Using VASP at the PBEsol level, I search for the biaxial strain in the (11-20) plane that brings the density of CdS (wurtzite) to 4.88 g/cm³, with a tolerance of 0.01 g/cm³. Calculations were feasible at -2.4, -1.2, 0, +1.2 and +2.4 % and at no other setting.

A first calculation at -2.4 % results in 4.93 g/cm³. At this point my result was too high. It is known that stretching a crystal usually lowers its density, so the next setting I chose was 0 %, and it yielded 4.83 g/cm³. Following a straight line through the last two runs, the target should lie near -1.2 %. The nearest available setting, -1.2 %, gives 4.88 g/cm³. This is close enough to 4.88 g/cm³ to meet the tolerance, and I stopped there.